Search among crystals that contain gallium for a chosen effective electron mass

The aim is to find, among 10 crystals that contain gallium, a crystal whose effective electron mass is 0.30 mₑ to within 0.02 mₑ. The effective electron mass was computed with PBEsol in VASP 6.6.1, one candidate at a time. From earlier calculations, the band gap of each candidate is known. We list these values here.

| candidate | band gap (eV) |
|---|---|
| AlGa2Cu3O6 (C2/m) | 1.28 |
| Al5GaSb6 (Cm) | 0.81 |
| Al2GaBN4 (Pm) | 3.67 |
| GaIn6P7 (R3m) | 0.45 |
| ZnAlGa3CdO8 (R3m) | 2.25 |
| AlGa3H12 (R-3m) | 0.58 |
| Mg2Zn4GaIn3O12 (Pm) | 0.71 |
| LiGaTeS (Aem2) | 0.91 |
| Sc2Ga2InN5 (Immm) | 1.20 |
| La4Al3GaO12 (R-3) | 4.13 |

The choice is guided by earlier results for crystals that contain gallium: those with a larger band gap mostly also have a larger effective electron mass.

The first candidate is Sc2Ga2InN5, whose effective electron mass comes out as 0.52 mₑ. Since the result is too high, we moved to a smaller band gap and calculated GaIn6P7 (0.45 eV), obtaining 0.06 mₑ. From the last two results, a straight line suggests a band gap of about 0.84 eV. The nearest candidate still available is Al5GaSb6, with 0.81 eV, and its result is 0.10 mₑ. This is too low, so the next candidate should have a larger band gap. We chose LiGaTeS, with a band gap of 0.91 eV, which gives 0.31 mₑ. That matches the target of 0.30 mₑ, so this is the crystal sought, found after four runs.